## Screening gold-doped crystals for a chosen substitution energy

The search covers 10 gold-doped crystals, looking for a substitution energy of 1.4 eV within 0.1 eV. I calculated the substitution energy for one candidate at a time, with PBE in VASP.

The table below lists the distance to the site's neighbours for each candidate, as known from earlier calculations.

| candidate | crystal structure | defect | mean distance to neighbours (Å) |
|---|---|---|---|
| Zr2Ni | I4/mcm | Au-doped, cell of 24 atoms | 2.828 |
| PtIr3 | Cmmm | Au-doped, cell of 32 atoms | 2.783 |
| ZnAg2 | I4/mmm | Au-doped, cell of 27 atoms | 2.859 |
| MgZnCd2Te4 | I-4 | Au-doped, cell of 32 atoms | 2.779 |
| Pt | fcc | Au-doped, cell of 27 atoms | 2.820 |
| PdPt | R-3m | Au-doped, cell of 32 atoms | 2.817 |
| MgHgS2 | P-4m2 | Au-doped, cell of 32 atoms | 2.504 |
| Zn2CdS3 | I-4m2 | Au-doped, cell of 30 atoms | 2.489 |
| Li4In2CdPd | R3m | Au-doped, cell of 32 atoms | 3.017 |
| Mg2SnS4 | Pnma | Au-doped, cell of 28 atoms | 2.704 |

Earlier results for gold-doped crystals show that those with a larger distance to the site's neighbours mostly have a lower substitution energy. That gives a sensible way to choose which candidate to try. For the first run I took Au-doped ZnAg2, and the result is −0.1 eV. This is less than the target, which points toward a smaller distance to the site's neighbours. Au-doped Mg2SnS4, with 2.704 Å, gives 3.9 eV. Drawing a straight line through the last two points, the target should lie near a distance to the site's neighbours of 2.801 Å. The closest remaining candidate is Au-doped PdPt at 2.817 Å, which gives 0.2 eV. A straight line through the last two results puts the target at a distance to the site's neighbours of about 2.780 Å. Of the crystals left, Au-doped MgZnCd2Te4 comes nearest (2.779 Å), and it gives 1.5 eV. This crystal is the answer, since its result is within the tolerance of the target.